Finding the strain along [0001] under uniaxial stress that sets the density of Ti4MoN5 (R-3m)

For Ti4MoN5 (R-3m), the density should be 6.35 g/cm³, within 0.01 g/cm³. Which strain along [0001] under uniaxial stress gives this? PBEsol calculations in VASP 6.6.1 are used to find out. We can run the calculation at -3, -1.5, 0, +1.5 and +3 % only.

We begin at 0 % and get 6.31 g/cm³. The current value is too low. Physics tells us that stretching a crystal usually lowers its density. This points to -1.5 %, which gives 6.35 g/cm³. 6.35 g/cm³ at -1.5 % meets the target. Done after two runs.